The question here is which of 8 crystals of space group Amm2 that contain fluorine has an effective electron mass of 0.673 mₑ, to within 0.007 mₑ. I calculated the effective electron mass of the candidates one after another with PBEsol, using Quantum ESPRESSO 7.5.

Earlier calculations provide the band gap for each of the candidates. These values are collected in the table below.

```
candidate  band gap (eV)
Mg4H7F               3.7
NaLiMg2F6            6.9
NaLiB2F8             8.1
Mg3CdH5F3            2.6
MgCdH3F              1.6
Mg3CdH6F2            2.6
NbTlF8               1.7
MgZnH3F              1.3
```

I chose candidates using a trend seen in earlier results for crystals of space group Amm2 that contain fluorine: those with a larger band gap mostly also have a larger effective electron mass.

The first candidate was NbTlF8, for which I obtained an effective electron mass of 0.481 mₑ.

That is too low. Moving to a larger band gap, I calculated NaLiMg2F6, whose band gap is 6.9 eV, and found 0.568 mₑ.

With the result too low, I selected NaLiB2F8, which has a larger band gap of 8.1 eV. It yielded 0.670 mₑ.

The crystal thus meets the criterion, and the search was complete after three runs.